### Selecting among crystals of space group P2/c by mean nearest-neighbour distance

The aim is to identify one of 14 crystals of space group P2/c with a mean nearest-neighbour distance of 2.098 Å, accurate to 0.040 Å, and rev-vdW-DF2 calculations in VASP are carried out candidate by candidate.

The table below gives the mean atomic mass of each candidate, which is known beforehand.

```
candidate,mean atomic mass (u)
HfCl4,64.1
VClO,34.1
Zn2SO4,32.4
ZrCl4,46.6
Cd2SO4,45.8
PtSnSe4,104.9
ZrBr4,82.2
CrClO,34.5
Hg2SO4,71.0
ZrI4,119.8
Mg2SO4,20.7
Hg2TeO4,84.7
Cu2SO4,31.9
PdBrCl,73.9
```

For crystals of space group P2/c, earlier results show that the mean atomic mass and the mean nearest-neighbour distance mostly rise together, with a higher mean atomic mass usually coinciding with a larger mean nearest-neighbour distance, and the search made use of this. The search starts with ZrI4, for which the calculation gives 2.785 Å. Too high a result leads next to HfCl4, whose mean atomic mass of 64.1 u is lower, and the calculation gives 2.377 Å. Drawing a straight line through the two most recent results places the target at a mean atomic mass of roughly 26.0 u, which leads to Mg2SO4 (20.7 u) and a result of 1.659 Å. On a linear estimate from the two latest results, the target corresponds to a mean atomic mass of roughly 47.2 u, so ZrCl4 (46.6 u), the closest of those left, is calculated next and yields 2.399 Å. A straight line through the last two results puts the target at a mean atomic mass of about 36.1 u. Of the remaining candidates, CrClO comes nearest with 34.5 u, and it gives 2.083 Å. This value matches the target of 2.098 Å within the tolerance, so this crystal is the one sought.